**Candidates with a given elastic constant C44 from crystals of 5 elements**

The target is an elastic constant C44 of 100.57 GPa, with a tolerance of 4.00 GPa, among 16 crystals of 5 elements. Each candidate is calculated in turn with MACE-MPA-0 in MACE 0.3.16. Each candidate's formation energy comes from earlier calculations and is shown in the following table.

```
candidate       structure  formation energy (eV/atom)
BaSrHfTiO6       P4_2/mmc                      −3.376
Na2Li2TaNb3O12         R3                      −2.657
Ga3B2SbAs3N3         P31m                      −0.014
Cs2K3AgTeO2         P-4m2                      −1.031
Mg4SiGeSn2O12          R3                      −2.332
BaSrZrTiO6          F-43m                      −3.307
ZrSiGeSnO8            I-4                      −2.434
NaLiNbSbS6             R3                      −0.708
Al2Ga3InP3N3         P31m                      −0.452
LaNbSiGeO8          I-4m2                      −2.637
Cu2SiGeAs2S2          R3m                      −0.255
Cs2K3CuTeO2         P-4m2                      −1.094
YTaSiGeO8           I-4m2                      −2.807
ZrHfSiGeSe8           I-4                      −0.648
Zn4Hg4Te3SeS4        P3m1                      −0.380
MgZnCd2Se2S2         P3m1                      −0.832
```

Within crystals of 5 elements, earlier results point to a lower elastic constant C44 for those with a higher formation energy, in most cases. This serves as a guide in the search.

The search begins with Ga3B2SbAs3N3, which gives 23.09 GPa.

That is too low, so a crystal with a lower formation energy comes next: YTaSiGeO8, with −2.807 eV/atom. It gives 52.47 GPa.

With the result too low, BaSrHfTiO6 follows, having a lower formation energy of −3.376 eV/atom. It gives 98.91 GPa.

This crystal is the one that was looked for, found after three runs.